Finding the pressure at which Al3Ga3WO12 (R3) reaches a target lattice parameter c

The question here is at which pressure the lattice parameter c of Al3Ga3WO12 (R3) reaches 8.1129 Å, within 0.0050 Å. Calculations with PBEsol in ABINIT 10.8.3 are used to answer it. Only the settings 0, 3, 6 and 9 GPa were available for the runs.

First, 0 GPa is tried, giving 8.1810 Å. It is known that pressure usually shortens the lattice parameters. With the present value too high, the next run therefore uses 6 GPa, which yields 8.1163 Å. Here the tolerance is met, and the search stops after two runs in total.